Among 8 films with (11-20) faces that contain nitrogen, we search for an electron affinity of 4.54 eV, with a tolerance of 0.09 eV. The electron affinity is calculated for one candidate after another, with r2SCAN in VASP. We already have the band gap for each candidate from earlier calculations. Here they are.

| candidate | crystal structure | film | band gap (eV) |
|---|---|---|---|
| Ga2AsN(11-20) | P3m1 | 7.1 Å | 0.876 |
| SrZn2N2(11-20) | P-3m1 | 3.6 Å | 0.669 |
| AlGaAsN(11-20) | R3m | 3.6 Å | 2.544 |
| ScAlN2(11-20) | R3m | 8.2 Å | 2.234 |
| Ga2In2AsN3(11-20) | R3m | 7.1 Å | 0.599 |
| ZnSiN2(11-20) | P3m1 | 9.1 Å | 1.403 |
| AlBN2(11-20) | R3m | 5.7 Å | 3.171 |
| GaInAsN(11-20) | R3m | 5.4 Å | 0.366 |

For films with (11-20) faces that contain nitrogen, earlier results show that the band gap and the electron affinity mostly move in opposite ways. So a larger band gap points to a smaller electron affinity. I chose candidates with this in mind.

The first candidate is ZnSiN2(11-20). Its electron affinity comes out as 3.79 eV.

The result is below the target. The next candidate should have a smaller band gap. We choose Ga2In2AsN3(11-20), at 0.599 eV. It gives 4.53 eV.

This is within the tolerance. So this crystal is the one, found after two runs.